### Finding the pressure that gives SiO2 (Fd-3m) the wanted mean nearest-neighbour distance

The question is at which pressure the mean nearest-neighbour distance of SiO2 (Fd-3m) reaches 1.6050 Å, within 0.0008 Å. We answer it with PBEsol calculations in VASP 6.6.1. We can only run the calculation at a fixed set of settings, namely 0, 1.5, 3 and 4.5 GPa.

The first run, at 0 GPa, gives 1.6099 Å. The value so far is too high. We know that pressure usually brings the atoms closer together, so the next setting should lie on the side that corrects this. That points to 1.5 GPa, which gives 1.6046 Å.

This result is within the tolerance, which ends the search. An interpolation between the runs puts an exact 1.6050 Å at roughly 1.39 GPa.